Among 8 crystals with the fluorite structure I want to find one with a bulk modulus of 28.9 GPa, within 5.0 GPa. The bulk modulus is computed with PBE in SIESTA for one candidate after another. I start from the mean nearest-neighbour distance of the candidates, which is known from earlier calculations:

| candidate | mean nearest-neighbour distance (Å) |
|---|---|
| BaI2 | 3.61 |
| PbF2 | 2.61 |
| NiAs2 | 2.55 |
| BaBr2 | 3.36 |
| BaCl2 | 3.20 |
| BaF2 | 2.70 |
| NiSi2 | 2.37 |
| CoSi2 | 2.33 |

Among crystals with the fluorite structure, a larger mean nearest-neighbour distance has mostly gone with a lower bulk modulus in earlier results, so I let that steer the search.

1. To begin, I calculate CoSi2 and obtain a bulk modulus of 174.9 GPa.
2. Too high, then. I move to BaBr2, whose mean nearest-neighbour distance is larger at 3.36 Å, and get 25.4 GPa.

That meets the target 28.9 GPa within the tolerance, so the search ends with this crystal.